Of 12 crystals of space group P-3m1, one was sought with a band gap of 1.380 eV, within 0.100 eV. The band gap was calculated candidate by candidate, using r2SCAN+D3(BJ) in GPAW 26.7.0.

Before the runs, the mean atomic mass of all candidates was available, as follows.

| candidate | mean atomic mass (u) |
|---|---|
| TiN2O6F2 | 19 |
| AlP2N3 | 22 |
| BiS | 121 |
| TiAs2O6F2 | 30 |
| Hf3TiSe8 | 101 |
| ZrSn2S6 | 58 |
| CaMg2As2 | 48 |
| TiP2O6F2 | 22 |
| CaZn2P2 | 47 |
| CaMg2Bi2 | 101 |
| Pt2TeSe3 | 126 |
| WSeS | 98 |

Among crystals of space group P-3m1, a higher mean atomic mass had mostly gone with a smaller band gap in earlier results. The search was steered by this.

1. The search began with Hf3TiSe8. Result: 0.364 eV.
2. Since the value was too low, the next candidate needed a lower mean atomic mass. ZrSn2S6, at 58 u, was run and gave 1.344 eV.

Its result lay within the tolerance, so this was the crystal looked for. The search ended after two runs.